To find the shear strain between [100] and [001] at which the mean nearest-neighbour distance of KAlF4 (I-4m2) comes to 1.886 Å (within 0.001 Å), I ran PBE calculations in the unnamed plane-wave code. Keep in mind that calculations could only be done for 0, +1.5, +3 and +4.5 %.

At 0 %, the first calculation comes out at 1.892 Å. With the first run at the end of the range already too high, the search could only move one way. Running +1.5 % gave 1.889 Å. Based on a straight line through the previous two runs, about +3.0 % should do it. Running at +3 %, the nearest option, gives 1.885 Å. Close enough: the result is within tolerance, and three runs were needed in total.